The aim is to find the share of As replaced by P at which ScAs (rock salt) has a mean nearest-neighbour distance of 2.6646 Å, to within 0.0040 Å. Calculations were carried out with PBEsol in GPAW. Calculations are available only at 0, 25, 50, 75 and 100 %.

The value obtained at 75 %, the starting point, is 2.6465 Å. This is below the target. Since a single run does not show which direction to take, a second run is made at 50 %, giving 2.6667 Å. This agrees with the target of 2.6646 Å within the tolerance, and the search ends after two runs.